Using PET-MAD-S 1.6 in UPET 0.3.1, we look for the strain along [100] under uniaxial stress that brings the density of AgMo3 (P2/m) to 10.227 g/cm³, allowing a tolerance of 0.006 g/cm³. It should be kept in mind that the calculations were restricted to -1.5, 0, +1.5 and +3 %.

We begin at -1.5 %, where the calculation yields 10.315 g/cm³. The current value is too high, and the physics offers a clear guide here: stretching a crystal usually lowers its density. Following this, the search turns to 0 %, where the value is 10.273 g/cm³. A linear estimate from the last two results places the target near +1.6 %. We therefore run at +1.5 %, the closest available setting, and obtain 10.231 g/cm³. With the result now inside the tolerance, the search ends. It required three runs in all.

Taken together, the runs described above are shown in the table that follows, in the order they were completed.

\begin{tabular}{lr}
\hline
strain (\%) & density (g/cm³) \\
\hline
-1.5 & 10.315 \\
0 & 10.273 \\
1.5 & 10.231 \\
\hline
\end{tabular}